The target is a density of 2.15 g/cm³, with a tolerance of 0.20 g/cm³. The candidates are 13 crystals that contain lithium. The density comes from MACE-MPA-0 calculations in MACE 0.3.16, one crystal at a time.

Known values of mean atomic mass for the candidates:

| candidate | structure | mean atomic mass (u) |
|---|---|---|
| LiH | rock salt | 4 |
| Li2SbOF5 | P3_1 | 27 |
| LiInTe2 | R-3m | 94 |
| LiMg2In2Ni3 | P-4m2 | 58 |
| Na2LiN3O6 | Imm2 | 16 |
| Li4AlAgPt2 | R-3m | 69 |
| Li8Ag4Bi3Sb | P-43m | 77 |
| Li2CdSiO4 | Pmm2 | 27 |
| LiYTeO | P3m1 | 60 |
| Li3Si2 | P4/mbm | 15 |
| NaLiAl2S4 | C222_1 | 27 |
| LiNb2O5 | Cmmm | 34 |
| LiAlO2 | P4/mmm | 16 |

The choice is guided by earlier results for crystals that contain lithium. In these, a higher mean atomic mass mostly comes with a higher density.

Starting with LiNb2O5 gives 4.42 g/cm³.

Too high. LiH is chosen next for its lower mean atomic mass of 4 u. The result is 0.83 g/cm³.

The last two points, joined by a straight line, reach the target near a mean atomic mass of 15 u. Li3Si2 is the nearest candidate left (15 u). It gives 1.66 g/cm³.

This is too low. A crystal with a higher mean atomic mass is next: Na2LiN3O6, with 16 u. It gives 2.05 g/cm³.

This crystal is the match. The search took four runs.